We want to find which of 12 crystals of space group I-4m2 that contain arsenic has a density of 5.6 g/cm³, within 0.1 g/cm³. We calculate the density for one candidate at a time with r2SCAN in the unnamed code. For every candidate, the mean atomic mass is already known. The table shows these values.

| candidate | mean atomic mass (u) |
|---|---|
| GaIn4Sb3As2 | 104 |
| Sc2AsPO8 | 27 |
| Al5As2P3 | 38 |
| Ga3SbAs2 | 80 |
| GeAs2Te2S2 | 77 |
| Ga3In2As5 | 81 |
| GaIn4As2P3 | 77 |
| In2CuAsSe2 | 88 |
| RbZn2AsSe | 74 |
| SrNiCuAs2 | 72 |
| In5As2P3 | 82 |
| Ga3BiAs2 | 95 |

To choose the next candidate, I rely on earlier results for crystals of space group I-4m2 that contain arsenic: those with a higher mean atomic mass mostly have a higher density.

Our first calculation treats Al5As2P3 and gives a density of 2.9 g/cm³. This is below the target, so we pick a crystal with a higher mean atomic mass next: Ga3BiAs2, with a mean atomic mass of 95 u. It gives 6.1 g/cm³. Drawing a straight line through the last two points, we find the target at a mean atomic mass of roughly 86 u. We choose In2CuAsSe2, whose mean atomic mass of 88 u lies closest, and obtain 5.6 g/cm³. That is close enough to 5.6 g/cm³, and the search ends with this crystal.